Among 12 films with (111) faces, one with a maximum atomic spin moment of 0.84 μB, within 0.10 μB, is sought. Calculations use PBE in VASP, one candidate per run.

The density of states near the Fermi level of each candidate is known from earlier calculations and is listed below.

\begin{tabular}{lrrr}
\hline
candidate & crystal structure & film & DOS within 0.2 eV of the Fermi level (states/eV per atom) \\
\hline
MnNi3(111) & Cu3Au type & 8.2 Å & 1.06 \\
Fe5Co6Ni9(111) & – & 10 Å, Co at the surface & 0.98 \\
Co5Rh2(111) & – & 14 Å, Rh at the surface & 1.27 \\
Mn3Fe3Pt2(111) & – & 9 Å, Mn at the surface & 1.12 \\
Ti4Ta2Ni3(111) & – & 10 Å, Ta at the surface & 1.63 \\
Nb2Co3Ir3(111) & – & 9 Å, Co at the surface & 1.11 \\
Ni(111) & fcc & 22.3 Å & 1.76 \\
Co3W(111) & Cu3Au type & 4.1 Å & 1.16 \\
Co5Pt2(111) & – & 14 Å, Pt at the surface & 1.06 \\
Ni2MoSi3(111) & – & 13 Å, Mo at the surface & 0.48 \\
TiTa4(111) & – & 10 Å, Ti at the surface & 1.41 \\
Co5Ni2(111) & – & 14 Å, Ni at the surface & 1.25 \\
\hline
\end{tabular}

Earlier results for films with (111) faces mostly pair a higher density of states near the Fermi level with a smaller maximum atomic spin moment. The next candidate is chosen on that basis. Starting with Co5Pt2(111), the calculated maximum atomic spin moment is 1.80 μB. The result is above target. Next is TiTa4(111), with a higher density of states near the Fermi level of 1.41 states/eV per atom, giving 0.76 μB. The result lies within the tolerance, so the search stops at this crystal.